Progress on matching a set minimum direct gap among crystals of four elements

We set out to find which of 9 crystals of four elements has a minimum direct gap of 3.60 eV, within 0.10 eV, calculating the minimum direct gap with r2SCAN in VASP for one candidate at a time. We took the crystal structures as relaxed earlier with PBE. The table below gives the mean atomic mass of each candidate, which was known before the search began.

```
candidate           mean atomic mass (u)
Al3In2As3P2 (R3m)                  59.73
Mg4NbAlO8 (I-4)                    24.65
GaBPN (R3m)                        31.38
Cs2InAgCl6 (Fm-3m)                 70.12
SiGeSn2O8 (Pmmm)                   38.84
NaLiIr2O4 (P2/m)                   59.80
SiGe4SnN8 (C2/m)                   39.24
Si2GeSnO8 (P2/m)                   31.29
AlIn4As4P (R3m)                    81.69
```

Earlier results for crystals of four elements show that those with a higher mean atomic mass mostly have a smaller minimum direct gap, and this was used to guide the choice of candidates.

The first candidate was Cs2InAgCl6, whose minimum direct gap came out as 1.56 eV.

With the value below the target, we moved to SiGe4SnN8, whose mean atomic mass of 39.24 u is lower, and found 1.62 eV.

As that fell short of the target, Mg4NbAlO8 followed, a crystal with a lower mean atomic mass (24.65 u), and it gave 4.11 eV.

The last two results, joined by a straight line, suggest a mean atomic mass of about 27.64 u. The nearest remaining candidate is Si2GeSnO8 (31.29 u), for which we found 2.85 eV.

Taken together, the results so far and the rule that guided the search place the wanted crystal at a mean atomic mass between 24.65 u and 31.29 u, yet none of the untried candidates falls in that range, so the search ends here without a match. The closest result was that of Mg4NbAlO8, at 4.11 eV.